Searching over the biaxial strain in the (001) plane for a wanted volume per atom in TiMoSi4 (Amm2)

The question is at what biaxial strain in the (001) plane the volume per atom of TiMoSi4 (Amm2) equals 14.3 Å³, give or take 0.1 Å³. Each run is a PET-MAD-S 1.6 calculation in UPET. Only a fixed set of settings can be run here: 0, +1, +2 and +3 %.

Run one is at 0 % and yields 13.8 Å³.

The value so far is too low. Since stretching a crystal usually gives it more volume, the next setting to try is +1 %. It gives 14.0 Å³.

The direction is right but the step was too short. Going further, to +2 %, gives 14.1 Å³.

The last step helped but fell short, so we go on to +3 %, which gives 14.3 Å³.

Close enough to the target of 14.3 Å³. The search ends after four runs.